### Selecting from crystals of space group P4/mmm by volume per atom

Question: which of 15 crystals of space group P4/mmm has a volume per atom of 17.81 Å³, within 0.30 Å³? The volume per atom is calculated one candidate at a time with PET-OMat-S in UPET.

Each candidate's mean atomic mass is known in advance, as follows:

| candidate | mean atomic mass (u) |
|---|---|
| Zn2CoAu | 97 |
| TaRh6W | 123 |
| Mn6Ga2CN | 50 |
| ScMn2CuS4 | 43 |
| YIn7N8 | 63 |
| Nb3W | 116 |
| Li5MoAs2N | 33 |
| Ca4Mn2Ga2O11 | 31 |
| LaLuN2 | 85 |
| YCd4PO4 | 63 |
| NiCu3 | 62 |
| InPd5P | 97 |
| CoNi6Pd | 65 |
| HgPd | 154 |
| WSeO2 | 74 |

Earlier results for crystals of space group P4/mmm show that those with a higher mean atomic mass mostly have a larger volume per atom. This guides the choice of the next candidate. The search starts at ScMn2CuS4, which gives a volume per atom of 16.03 Å³. Too low, so a crystal with a higher mean atomic mass is next: CoNi6Pd (mean atomic mass 65 u). It gives 11.40 Å³. CoNi6Pd went the wrong way despite its mean atomic mass, so the mean atomic mass alone does not decide. Continuing. To bring the value up, HgPd is chosen for its higher mean atomic mass (154 u). Result: 18.10 Å³. This crystal meets the target within the tolerance. The search stops here.